## Control of phonon-limited electron mobility at 300 K normal to the strained plane in Si (diamond) by biaxial strain in the (110) plane

The task is to find the biaxial strain in the (110) plane at which Si (diamond) has a phonon-limited electron mobility at 300 K normal to the strained plane of 1956 cm²/(V s), to within 40 cm²/(V s). Calculations with PBEsol, run in Quantum ESPRESSO 7.5, are used for this. For the mobility, the bands were fitted to HSE06 in VASP, and the electron–phonon couplings come from a GGA in Quantum ESPRESSO. Only the settings -1, 0, +1 and +2 % can be computed.

At 0 %, the starting point, the result is 1479 cm²/(V s). With the value below the target and no trend yet known, the next run is at +2 %. It yields 1043 cm²/(V s). Since the last step led away from the target, the next run is at -1 %, on the other side. It yields 1937 cm²/(V s). This is within the tolerance, so the search ends.